Screening crystals that contain germanium for a target minimum direct gap

Task: find which of 12 crystals that contain germanium has a minimum direct gap of 0.92 eV, within 0.10 eV. Minimum direct gap calculated one candidate at a time with rev-vdW-DF2 in VASP.

Known values of mean nearest-neighbour distance from previous calculations, per candidate:

| candidate | mean nearest-neighbour distance (Å) |
|---|---|
| Mg2GePbO4 (Cm) | 2.0185 |
| CaGeCl4 (P4/nmm) | 2.6358 |
| MgGeO3 (Pnma) | 1.9349 |
| Ge8Te2Se3S3 (Pm) | 2.5392 |
| GeSn3S8 (P2/m) | 2.5323 |
| Ge5Sn3Se5S3 (Pm) | 2.5827 |
| GeSnSb2Te5 (R3m) | 2.9937 |
| ScGe2SbSe5 (P3m1) | 2.7446 |
| ScGe2BiTe5 (P3m1) | 2.9500 |
| GeSn3O4 (I4mm) | 2.1501 |
| ScGeBi3Te7 (P3m1) | 3.0128 |
| ScGeSb3Te7 (P3m1) | 2.9779 |

Earlier results for crystals that contain germanium show that a larger mean nearest-neighbour distance mostly goes with a smaller minimum direct gap. This guides the choice of candidates here.

1. Run 1, Ge8Te2Se3S3: minimum direct gap 0.37 eV.
2. Below target, so smaller mean nearest-neighbour distance next: GeSn3O4, mean nearest-neighbour distance 2.1501 Å, gives 1.79 eV.
3. Above target, so larger mean nearest-neighbour distance next: GeSn3S8, mean nearest-neighbour distance 2.5323 Å, gives 0.94 eV.

Accepted as the crystal looked for. Total: three runs.